**Searching films with (010) faces for a wanted electron affinity**

Which of 13 films with (010) faces has an electron affinity of 1.4 eV, within 0.1 eV? The electron affinity is calculated with PBEsol in Quantum ESPRESSO, one candidate at a time. Earlier calculations give the band gap of each candidate, listed in the table below.

```
candidate       crystal structure    film  band gap (eV)
TaAlO4(010)                  Pbcn  11.3 Å            3.4
Y2Sc2InN5(010)               Immm   7.0 Å            0.7
TaNbO5(010)                P2_1/m   9.6 Å            2.1
LiC(010)                     Immm   7.2 Å            2.5
Si2GeN4(010)               P2_1/m   6.0 Å            1.7
BiF3(010)                    Pnma   3.6 Å            4.3
Li5BrCl4(010)                Immm   5.1 Å            4.9
Al3Ga2P4N(010)                 Cm   5.6 Å            0.6
Al3InN4(010)                   Cm   8.0 Å            1.6
BaSr4O5(010)                 Immm   5.2 Å            2.2
ZnHg2Te2S(010)               Imm2   8.8 Å            0.5
ScAl5N6(010)                 C2/m   8.8 Å            0.7
Sb4Te3Se3(010)               C2/m   6.2 Å            0.0
```

The choice is guided by earlier results for films with (010) faces, where a smaller electron affinity is mostly found together with a larger band gap.

As a first candidate, Y2Sc2InN5(010) gives 3.1 eV.

The result is too high, so the search moves to a larger band gap. For LiC(010), with 2.5 eV, the value is 3.7 eV.

Moving to LiC(010) took the value away from the target. Since band gap does not tell the whole story, the search continues. With the value above the target, Li5BrCl4(010) is chosen for its larger band gap of 4.9 eV. It yields 1.4 eV.

The search among the candidates therefore ends with this crystal, whose result lies within the tolerance.